We search 9 crystals that contain niobium for a formation energy of -0.25 eV/atom, within 0.05 eV/atom, running PET-OMAD-S in UPET 0.3.1 for one candidate at a time.

The table below gives the known mean atomic mass of every candidate.

```
candidate	structure	mean atomic mass (u)
Nb6AlBi	Pm-3	99.17
TiNbN2	P4/mmm	42.20
ZrNb3N4	Pm-3m	53.25
TiTa2NbRu4	Cmmm	113.37
Nb3Sn	Pm-3n	99.36
TaNbSi2	Amm2	82.51
Nb4W2C3	C2/m	86.15
Nb3Ga	Pm-3n	87.11
NbW	P3m1	138.37
```

The choice is guided by earlier results for crystals that contain niobium, where a higher mean atomic mass mostly went along with a higher formation energy.

First up is Nb6AlBi, which gives -0.11 eV/atom. The value is above the target. A lower mean atomic mass is therefore sought, and Nb3Ga (87.11 u) is calculated next, giving -0.20 eV/atom. This is the crystal we were looking for, so the search ends here.